The question was which of these 14 crystals of space group Amm2 that contain oxygen has a density of 7.101 g/cm³, give or take 0.100 g/cm³. I ran the candidates one by one with MACE-MPA-0 in MACE. The table lists the mean atomic mass of each candidate. These values were known beforehand.

| candidate | mean atomic mass (u) |
|---|---|
| MgZrHfO5 | 46.75 |
| Ti5NbO10 | 30.76 |
| HfWO5 | 63.19 |
| BaCaSn2O6 | 51.08 |
| Hf3NbO8 | 63.03 |
| BaCaHf2O6 | 63.04 |
| MgCu3O4 | 34.87 |
| La4Se3O4 | 77.87 |
| InAs3Se2O4 | 56.15 |
| KLaHf2O6 | 63.10 |
| Y3BiSe2O4 | 69.76 |
| BaSrTi2O6 | 41.67 |
| Zr2TlSbO6 | 60.46 |
| MoTeSeO9 | 37.21 |

I chose by mean atomic mass. In earlier results for crystals of space group Amm2 that contain oxygen, crystals with a higher mean atomic mass mostly have a higher density.

First up was Ti5NbO10. The result was 4.264 g/cm³.

The value was too low, so the next candidate needed a higher mean atomic mass. Zr2TlSbO6 has 60.46 u. Its result was 6.644 g/cm³.

A linear estimate from the last two results points to a mean atomic mass near 66.16 u. The closest remaining candidate is HfWO5 (63.19 u). The result was 7.151 g/cm³.

That matches 7.101 g/cm³ within the tolerance. This is the one. It took three runs.